# Screening films that contain lead for a target electron affinity

The question is which of 10 films that contain lead has an electron affinity of 3.3 eV, within 0.1 eV. The electron affinity is calculated with HSE06 in VASP, one candidate at a time. Before these calculations, the structures had been relaxed with a different method, PBEsol. Previous calculations have already provided the band gap of all candidates, as shown here:

| candidate | crystal structure | film | band gap (eV) |
|---|---|---|---|
| Pb3TeSeS(100) | I4mm | 4.4 Å | 1.9 |
| EuPb2S3(001) | – | 9 Å, Pb at the surface | 0.9 |
| Pb4Se3S(110) | P4/mmm | 15.1 Å | 1.2 |
| SnPb4TeSe4(11-20) | R3m | 4.3 Å | 1.9 |
| GePbSeS(100) | Pmn2_1 | 4.1 Å | 1.7 |
| CdPbTe2(11-20) | R-3m | 8.8 Å | 1.1 |
| PbTe(001) | – | 10 Å, Pb at the surface | 1.2 |
| CdPb3S4(11-20) | R-3m | 10.2 Å | 1.2 |
| Sn2Pb3Te3Se2(010) | Imm2 | 9.4 Å | 0.8 |
| Pb2SeS(11-20) | R-3m | 10.6 Å | 0.5 |

For films that contain lead, previous results suggest that the band gap and the electron affinity tend to move in opposite directions. So a candidate with a larger band gap is likely to have a smaller electron affinity.

I started with SnPb4TeSe4(11-20), which gives 3.1 eV.

Too low. A smaller band gap should help, so GePbSeS(100) is next, with a band gap of 1.7 eV, and it gives 3.4 eV.

So this crystal is the one, found after two runs.